# Tuning the density of CoCuAg2 (P-6m2) through the biaxial strain in the (0001) plane

Our aim is a density of 9.680 g/cm³ for CoCuAg2 (P-6m2), within 0.008 g/cm³, by choosing the biaxial strain in the (0001) plane. We find the right setting through EAM calculations done with LAMMPS. Calculations can be run only at the settings -0.5, 0, +0.5 and +1 %.

We begin at 0 %, which gives 9.630 g/cm³.

The result is too low. Physics helps with the next choice here: stretching a crystal usually lowers its density. Following this, we move to −0.5 %, which gives 9.683 g/cm³.

The result is within the tolerance of the target value, so no further runs are needed. In total the search took two runs.

To hit 9.680 g/cm³ exactly, interpolation between the runs suggests a setting of about −0.472 %.